Using VASP at the PBE+D3(BJ) level, we calculate the band gap of 8 crystals that contain mercury one at a time until a value of 2.30 eV, within 0.09 eV, is found.

The table below gives the volume per atom of each candidate, taken from previous calculations.

| candidate | structure | volume per atom (Å³) |
|---|---|---|
| HgTe | P3_221 | 30.3 |
| HgTe | P3_121 | 30.3 |
| HgTe | rock salt | 27.6 |
| HgH4C4N2Cl2 | C2/m | 13.4 |
| HgTe | P4/nmm | 28.7 |
| HgTe | zinc blende | 35.2 |
| HgC2S2N2 | C2/m | 19.7 |
| HgH4C4N2Cl2 | P-1 | 13.3 |

The choice of candidates is guided by the observation, from earlier results for crystals that contain mercury, that a larger volume per atom tends to coincide with a smaller band gap.

The first candidate, HgTe (rock salt), gives a band gap of 0.00 eV. The result is below the target, so HgH4C4N2Cl2 (P-1), with a smaller volume per atom of 13.3 Å³, is calculated next and gives 2.32 eV. Agreement with 2.30 eV is achieved within the tolerance, identifying this crystal as the one sought.